The task: among 14 crystals of three elements, find a crystal with a minimum direct gap of 5.34 eV, within 0.10 eV. GPAW 26.7.0 with rSCAN calculates one candidate after another. The crystal structures come from an earlier relaxation with r2SCAN.

The table below lists the mean atomic mass of each candidate, which is already known:

| candidate | structure | mean atomic mass (u) |
|---|---|---|
| TiZnF6 | R-3 | 28.40 |
| ScAlO3 | R3c | 23.99 |
| In2AsP | R3m | 83.88 |
| CdGeP2 | I-42d | 61.75 |
| Mg2TeSe | I-42d | 63.80 |
| Zn2CdSe3 | Cmc2_1 | 80.01 |
| HfSiC2 | P3m1 | 57.65 |
| SrGeO3 | cubic perovskite | 41.65 |
| AlInO3 | R3c | 37.96 |
| Tl3AsS3 | R3m | 112.03 |
| Hf3Ge3N8 | P-6 | 61.82 |
| HfWO5 | Pm | 63.19 |
| ScTlS2 | P6_3/mmc | 78.36 |
| CdZnS2 | P3m1 | 60.48 |

Earlier results for crystals of three elements show that those with a higher mean atomic mass mostly have a smaller minimum direct gap, and this guides the choice of the next candidate.

The first candidate, HfWO5, gives 0.99 eV. A lower mean atomic mass should raise the value, so we try ScAlO3 (23.99 u) and find 5.31 eV. The crystal thus fulfils the condition, and the search ends after two runs.